Among 13 films that contain magnesium, the one with a surface energy of 0.43 J/m², within 0.02 J/m², is sought. Candidates are calculated one after another with PBE, using VASP. The candidates and their mean nearest-neighbour distances, taken from earlier calculations, are as follows.

```
candidate          crystal structure    film  mean nearest-neighbour distance (Å)
Mg3P2(111)                     Pn-3m   3.5 Å                               2.4316
MgBe3O4(010)                      Cm   5.7 Å                               1.6179
Mg5Au(10-10)                     R32   7.7 Å                               2.7949
MgZnCdO3(11-20)                 P3m1  10.1 Å                               1.9881
Mg2Sn(111)              antifluorite  11.8 Å                               2.8910
MgPbO2(100)                   P4/nmm   6.4 Å                               2.0729
Mg2ZnHgTe4(11-20)                R3m   6.9 Å                               2.7308
MgCd3(111)                Cu3Au type   5.1 Å                               3.1412
Mg2PCl(11-20)                   P3m1   4.0 Å                               2.4680
KMgSb(100)                    P4/nmm  14.5 Å                               3.1078
Ca2LiMg(110)                 Heusler  11.2 Å                               3.3232
Mg2CdHgTe4(010)                   Cm   7.0 Å                               2.7887
Mg2Cd(001)                      Cmcm  12.6 Å                               3.0783
```

Earlier results for films that contain magnesium show that a larger mean nearest-neighbour distance mostly goes with a lower surface energy. This tendency guided the choice of candidates. The search begins with MgBe3O4(010), which gives 0.83 J/m². Since the result is too high, Mg5Au(10-10) is chosen next for its larger mean nearest-neighbour distance of 2.7949 Å. Its calculated value is 0.64 J/m². The value exceeds the target. The next candidate therefore has a larger mean nearest-neighbour distance: MgCd3(111), at 3.1412 Å, which gives 0.40 J/m². A straight line through the last two results puts the target at a mean nearest-neighbour distance of about 3.0979 Å. Of the remaining candidates, KMgSb(100) comes nearest, with 3.1078 Å, and gives 0.41 J/m². This crystal is therefore the one sought.